## Searching crystals of space group Pm that contain sulfur for a given Young's modulus

Here we have 10 crystals of space group Pm that contain sulfur, and we want the one whose Young's modulus is 40.06 GPa, within 2.00 GPa. We'll compute Young's modulus candidate by candidate with SevenNet-0 in SevenNet.

Let's start from what we have: the formation energy of every candidate, known from earlier calculations.

| candidate | formation energy (eV/atom) |
|---|---|
| Mg4Te2SeS | −1.081 |
| MgZn4Hg3S8 | −0.597 |
| BaTiSO2 | −2.600 |
| Cd4Te2SeS | −0.535 |
| Hg4Se3S | −0.186 |
| Zr2Sn2Te3SeS4 | −0.766 |
| Mg3Zn2CdS6 | −1.071 |
| ZnBe3SO3 | −1.861 |
| Zn4Te2SeS | −0.578 |
| Cd4Hg4SeS7 | −0.387 |

Earlier results for crystals of space group Pm that contain sulfur show that those with a higher formation energy mostly have a lower Young's modulus. We can use that to guide the choice.

Our first calculation is for Cd4Te2SeS, and it gives 27.59 GPa. Since the result is below the target, we pick Zr2Sn2Te3SeS4 with its lower formation energy of −0.766 eV/atom. That gives 25.69 GPa. So Zr2Sn2Te3SeS4 took us further from the target, even though formation energy said otherwise. Formation energy is only a rough guide, and the search continues. Since the result is below the target, we pick Mg4Te2SeS with its lower formation energy of −1.081 eV/atom. That gives 41.31 GPa. So the search stops here: this crystal is the one, found after three runs.